Which biaxial strain in the (110) plane gives CdCu2SnTe4 (I-42m) a volume per atom of 32.19 Å³? A deviation of up to 0.09 Å³ is accepted. The volume per atom is calculated with MACE-MPA-0 in MACE. Runs are possible only at -2.4, -1.2, 0, +1.2 and +2.4 %.

At -2.4 %, the result is 30.39 Å³. The result is too low, and stretching a crystal usually gives it more volume. So -1.2 % is the next setting. It yields 30.81 Å³. A straight line through the last two results points to +2.7 %. The nearest setting we can use is +2.4 %. It gives 32.15 Å³. At +2.4 % we have 32.15 Å³, close enough to 32.19 Å³. The search ends after three runs.